# Identifying a crystal with the required maximum zone-centre phonon frequency without LO shift among crystals of three elements

Among 10 crystals of three elements, which one has a maximum zone-centre phonon frequency without LO shift of 1042 cm⁻¹, to within 30 cm⁻¹? Candidates are calculated one after the other with PET-MAD-S 1.6 in UPET 0.3.1.

The following table lists the candidates and their known mean atomic mass.

```
candidate	structure	mean atomic mass (u)
Zr3Si3N8	Pm	34
Ge2SnN4	P2_1/m	46
Tl5CuSe8	P-42m	123
Zn4SbAs	P4mm	76
Cs2NaCl3	P-3m1	66
ZrNbSi4	Amm2	49
Al5As2P3	R3m	38
Zr3HfSi8	C222	56
Zr3Si3N8	R-3m	34
PdPtSi2	P2_1/m	89
```

Earlier results for crystals of three elements show that those with a higher mean atomic mass mostly have a lower maximum zone-centre phonon frequency without LO shift. This relation is used to guide the choice of candidates.

The first calculation is carried out for PdPtSi2 and yields a maximum zone-centre phonon frequency without LO shift of 381 cm⁻¹.

The value lies below the target. The search therefore moves to Zr3Si3N8 (Pm), whose mean atomic mass of 34 u is lower, and obtains 1030 cm⁻¹.

This is the crystal that was sought, and the search concludes here.